**Pressure as a route to a target lattice parameter a in SnSe2 (CdI2 type)**

Calculations with PBE+D3(BJ) in GPAW 26.7.0 are used to find at which pressure the lattice parameter a of SnSe2 (CdI2 type) comes to 3.7763 Å, within 0.0030 Å. Runs could be performed at 0, 1, 2 and 4 GPa and at no other settings.

The search begins at 0 GPa, which gives 3.8346 Å. The value so far was too high. Since pressure usually shortens the lattice parameters, the next run moved to 2 GPa, which gave 3.8066 Å. Drawing a straight line through the last two results puts the target near 4.2 GPa, so the next run is at 4 GPa, the closest setting available. It gives 3.7781 Å. The result falls within the tolerance, which concluded the search.